We want to know at which pressure the minimum direct gap of B3AsP2 (Pmm2) comes to 2.740 eV, give or take 0.007 eV. The calculations were done with SCAN0 in VASP. Before these calculations, the structures had been relaxed with PBEsol. Keep in mind that we can run it at 0, 4, 8 and 16 GPa, and at no other setting.

The first run was at 16 GPa, with a result of 2.670 eV.

Next comes 8 GPa, with a result of 2.740 eV. The reason for this choice is that the first run, at an end of the available settings, gave a value that was too low, which leaves only one side open.

That meets the target within the tolerance, so there was no need to go further. In all, the search used two runs.